Exercise: which of 12 crystals that contain indium has a band gap of 0.847 eV, within 0.100 eV? The band gap is calculated one candidate at a time with HSE06@PBE in GPAW 26.7.0. All structures had been relaxed with PBEsol before these calculations were made.

The mean atomic mass is already known for each candidate:

| candidate | structure | mean atomic mass (u) |
|---|---|---|
| Mg2Ga3InO8 | R-3m | 35.8 |
| LiZnInS2 | I-4m2 | 50.3 |
| AlIn5As3P3 | P3m1 | 76.6 |
| In6MoO12 | R-3 | 51.4 |
| AlInP2 | Pmc2_1 | 50.9 |
| AlGa9In2N12 | P31m | 43.8 |
| Al2Ga3InN6 | R3 | 38.5 |
| Na10In2Se3S5 | P1 | 42.8 |
| Al2In3BN6 | P31m | 41.1 |
| In2Sb2Te3S3 | Cm | 95.2 |
| InAgO2 | P6_3/mmc | 63.7 |
| Ga3In2AsN4 | P1 | 57.0 |

The choice is guided by a trend seen in earlier results for crystals that contain indium: a higher mean atomic mass mostly comes with a smaller band gap.

The first run concerns In6MoO12 and gives 3.667 eV. This result is too high. A crystal with a higher mean atomic mass is tried next. That is In2Sb2Te3S3, with a mean atomic mass of 95.2 u. It gives 0.910 eV. Since this agrees with the target 0.847 eV, the crystal sought has been found.